### Target elastic constant C11 within a group of crystals of the Cu3Au type

Among 14 crystals of the Cu3Au type, which one has an elastic constant C11 of 426 GPa, within 10 GPa? r2SCAN+rVV10 calculations in VASP 6.6.1 are run for one candidate at a time.

The mean nearest-neighbour distance of each candidate is known from earlier calculations. The table lists them.

| candidate | mean nearest-neighbour distance (Å) |
|---|---|
| HfRh3 | 2.761 |
| ScIn3 | 3.166 |
| ZrIn3 | 3.152 |
| Ru3Mo | 2.704 |
| MnPt3 | 2.759 |
| HfAg3 | 2.957 |
| NbRu3 | 2.734 |
| InPt3 | 2.834 |
| Ni3Si | 2.446 |
| NbIr3 | 2.762 |
| Ag3Hg | 2.943 |
| TaRu3 | 2.736 |
| ScPt3 | 2.809 |
| ZrNi3 | 2.622 |

For crystals of the Cu3Au type, earlier results indicate that the elastic constant C11 is mostly lower where the mean nearest-neighbour distance is larger. The search uses this to decide which candidate to try.

ScPt3 is calculated first. It gives 331 GPa. That is too low. So the next candidate has a smaller mean nearest-neighbour distance: Ru3Mo, with 2.704 Å. It gives 475 GPa. A linear estimate from the last two results gives a mean nearest-neighbour distance of about 2.740 Å. The nearest candidate left is TaRu3 (2.736 Å). Result: 427 GPa. This is the one that was looked for, with the target of 426 GPa met.